### Screening films that contain molybdenum for a target density of states near the Fermi level

Which of 11 films that contain molybdenum reaches a density of states near the Fermi level of 0.978 states/eV per atom within 0.040 states/eV per atom? We answer this by calculating each candidate in turn with PBEsol in the unnamed plane-wave code. From earlier calculations, the mean nearest-neighbour distance of each candidate is known:

| candidate | crystal structure | film | mean nearest-neighbour distance (Å) |
|---|---|---|---|
| NbMoAs2(10-10) | P-3m1 | 14.4 Å | 2.5125 |
| TaV2MoC4(010) | C2/m | 6.0 Å | 1.9968 |
| TaMo2(100) | Fmmm | 4.8 Å | 2.5153 |
| V6Mo(11-20) | R-3 | 5.6 Å | 2.4442 |
| Ta3Mo9P4N8(10-10) | – | 7 Å, P at the surface | 2.1693 |
| CoNiMo2(101) | – | 8 Å, Ni at the surface | 2.5302 |
| IrMo(10-10) | R-3m | 6.3 Å | 2.6284 |
| TaFe2MoSi4(001) | – | 9 Å, Ta at the surface | 2.3386 |
| FeCoMoB4(001) | – | 12 Å, Fe at the surface | 1.9320 |
| Nb2Mo5B14(11-20) | – | 11 Å, Nb at the surface | 1.9397 |
| MoP(11-20) | WC type | 6.4 Å | 2.3907 |

Among films that contain molybdenum, a larger mean nearest-neighbour distance mostly goes with a higher density of states near the Fermi level, according to earlier results. The search uses this to pick the next candidate. The first candidate is TaFe2MoSi4(001), and its density of states near the Fermi level comes out as 0.710 states/eV per atom. The value falls short, so we move to CoNiMo2(101), with a larger mean nearest-neighbour distance of 2.5302 Å. It returns 0.897 states/eV per atom. From a linear estimate, the target lies at a mean nearest-neighbour distance of about 2.6132 Å. Among the candidates left, IrMo(10-10) is closest with 2.6284 Å, giving 1.060 states/eV per atom. After three runs, the search ends without a match. The results so far and the search rule place the mean nearest-neighbour distance of the wanted crystal between 2.5302 Å and 2.6284 Å, yet none of the untried candidates falls in that range. The closest result belongs to CoNiMo2(101), at 0.897 states/eV per atom.